## A screen of crystals of space group P3m1 for a given band gap

This record asks which of 14 crystals of space group P3m1 has a band gap of 3.150 eV, to within 0.100 eV. The band gap is calculated for one candidate at a time with PBE0 in VASP. Before these calculations, all geometries had been optimised using PBE.

Known values of mean atomic mass for all candidates:

| candidate | mean atomic mass (u) |
|---|---|
| Al3Ga2InN6 | 35 |
| Zn5SnS6 | 53 |
| MnCd4S5 | 66 |
| LaYO3 | 55 |
| AlIn2As3 | 80 |
| ScAl3In2N6 | 37 |
| MgHg3Te2S2 | 118 |
| AlIn2P3 | 58 |
| YScGaN3 | 41 |
| ZrHfTiO6 | 46 |
| AlIn2N3 | 50 |
| CdPbSeS | 108 |
| ScInO3 | 42 |
| AlIn2Sb3 | 104 |

Earlier work on crystals of space group P3m1 suggests that their mean atomic masses and band gaps mostly move in opposite directions, a higher mean atomic mass going with a smaller band gap. That guided the selection here.

1. The search begins with MnCd4S5, whose band gap comes out at 2.388 eV.
2. As the result falls short of the target, the next candidate has a lower mean atomic mass. AlIn2N3 (50 u) yields 1.838 eV.
3. The result for AlIn2N3 moved away from the target, against the rule of thumb, so mean atomic mass does not decide the matter on its own. The search continues. With the result too low, the next choice is Al3Ga2InN6, which has a lower mean atomic mass (35 u). The calculation gives 3.123 eV.

That matches 3.150 eV closely enough, so the search stops after three runs.